This entry tracks a search over strain along [111] under uniaxial stress for SrTiO3 (cubic perovskite). The target is a minimum direct gap of 2.500 eV within 0.006 eV, and each run uses r2SCAN in VASP. Structures were relaxed beforehand with PBE. Of all possible settings, only 0, +0.75, +1.5 and +2.25 % can be used in a run.

First run at 0 %: 2.571 eV.

With the starting run at the edge of the range and its value too high, all remaining candidates lie on one side. Result for +0.75 %: 2.536 eV.

The target should fall at about +1.52 %, going by a straight line through the last two runs. +1.5 % is the nearest available choice and gives 2.498 eV.

That is within tolerance, so the search stops here.

For reference, here are the runs above in the sequence they were carried out.

| strain (%) | minimum direct gap (eV) |
|---|---|
| 0 | 2.571 |
| 0.75 | 2.536 |
| 1.5 | 2.498 |